# Setting the minimum direct gap of WTeSe (P6_3mc) by adjusting the strain along [11-20] under uniaxial stress

Using PBE+D3(BJ) as run in the unnamed code, calculations are performed for WTeSe (P6_3mc) at several values of the strain along [11-20] under uniaxial stress until its minimum direct gap lies within 0.007 eV of 1.401 eV. Runs can be carried out only at -1, 0, +1 and +2 %, so the answer has to be found among these settings.

At 0 %, the first run gives a value of 1.385 eV.

With the value below the target and only one run available, it is not clear in which direction to proceed, so the setting is tried at +1 % as well. This gives 1.332 eV.

The change was in the wrong direction. Reversing it, a calculation at -1 % gives 1.422 eV.

The closest result is that of 0 %, with 1.385 eV. It belongs to one of the two neighbouring settings -1 % and 0 %, whose results enclose the target of 1.401 eV without either falling within the tolerance. A straight line between them reaches the target at about -0.4 %.

The table below lists all of the runs described above, in the order in which they were carried out.

| strain (%) | minimum direct gap (eV) |
|---|---|
| 0 | 1.385 |
| 1 | 1.332 |
| -1 | 1.422 |